## Screening crystals that contain zinc for a given Debye temperature

Among 12 crystals that contain zinc, the search looks for a Debye temperature of 212.48 K, allowing 10.00 K. Each candidate is calculated separately with PBEsol in VASP. The following table gives the mean atomic mass of each candidate, known before the search.

| candidate | structure | mean atomic mass (u) |
|---|---|---|
| Zn3TeSe2 | I-4m2 | 80.3 |
| Zn3CdO4 | R-3m | 46.6 |
| ZnCdSe2 | Pmc2_1 | 83.9 |
| ZnHgTeS | P3m1 | 106.4 |
| Mg3ZnO4 | Cm | 25.3 |
| Zn2Si2AsP3 | C2 | 44.3 |
| CsZn4AsN2 | P4/mmm | 62.2 |
| Mg3Zn3W2N8 | Pm | 46.8 |
| Zn4CdSe3S2 | I-4m2 | 67.5 |
| ZnBe3SeS3 | R3m | 33.4 |
| CdZnS2 | R3m | 60.5 |
| Zn3Al3As2PS3 | Cm | 46.2 |

The search is guided by earlier results for crystals that contain zinc, in which a higher mean atomic mass mostly came with a lower Debye temperature. First, Zn3CdO4 is calculated. Result: 437.07 K. The value is too high. The candidate ZnCdSe2 has a higher mean atomic mass, 83.9 u, and its result is 218.23 K. This matches 212.48 K within the tolerance. The search ends here.